Aim of these runs: find the share of In replaced by Ga at which the lattice parameter a of In2CdO4 (spinel) comes to 8.856 Å within 0.030 Å. Method: PBE, program: Quantum ESPRESSO. I can only run the calculations at 0, 25, 50, 75 and 100 %.

Run 1, at 25 %, gives 9.162 Å.

Too high. With a single run I cannot tell the direction, so I make a second run at 75 %, which gives 8.875 Å.

The result matches the target of 8.856 Å closely enough, so I end the search.